### Which strain along [0001] under uniaxial stress gives the transverse strain we want for Si7GeC8 (P3m1)

This search looks for the strain along [0001] under uniaxial stress at which the transverse strain of Si7GeC8 (P3m1) hits −0.116 % to within 0.010 %, using PBE as implemented in VASP 6.6.1. Runs are possible only at -1.5, -0.75, +0.75 and +1.5 %.

A first calculation at −0.75 % yields 0.068 %.

The current result is too high. It helps to recall that a crystal that is stretched in one direction usually shrinks across it. Following that, we moved to +1.5 %, with a result of −0.121 %. This is within the tolerance, and the search is complete after two runs.